For BeBr2 (Ibam), we search for the strain along [001] under uniaxial stress that gives a density of 3.49 g/cm³, within 0.01 g/cm³. Each run uses PBE+D3(BJ) in VASP. Only -3, -1.5, 0, +1.5 and +3 % are available as settings for the runs.

At 0 %, the first calculation yields 3.55 g/cm³. With the value too high, we turn to +1.5 %, because stretching a crystal usually lowers its density. This run gives 3.52 g/cm³. A straight line through the last two runs reaches the target at about +3.0 %. The nearest available setting is +3 %, which gives 3.49 g/cm³. The result falls within the tolerance, and we stop after three runs.